Screening crystals of space group Pmm2 for a given value of Debye temperature

One candidate at a time, PET-OMat-S calculations in UPET 0.3.1 give the Debye temperature of 9 crystals of space group Pmm2, with the aim of reaching 166.95 K within 10.00 K. The following table lists the volume per atom of each candidate, taken from earlier calculations.

```
candidate,volume per atom (Å³)
CaMgAsBr,33.360
IrMoSiGe,14.302
Mg2Zn2Te3S,29.144
Ga3InSbP3,24.138
Al4SbAsP2,23.607
GaTlAsP,26.055
ZrHf2MoO8,11.044
Co2NiMo,11.903
VWO5,13.345
```

Since earlier results for crystals of space group Pmm2 show that those with a larger volume per atom mostly have a lower Debye temperature, the volume per atom of each candidate offered a guide to where its Debye temperature would lie. IrMoSiGe is calculated first. Its Debye temperature is 318.57 K. With the value too high, a candidate with a larger volume per atom follows. Ga3InSbP3, whose volume per atom is 24.138 Å³, gives 311.08 K. This is too high, so a crystal with a larger volume per atom is next: CaMgAsBr, whose volume per atom is 33.360 Å³. It gives 161.84 K. With this, the search has found the crystal it was looking for after three runs.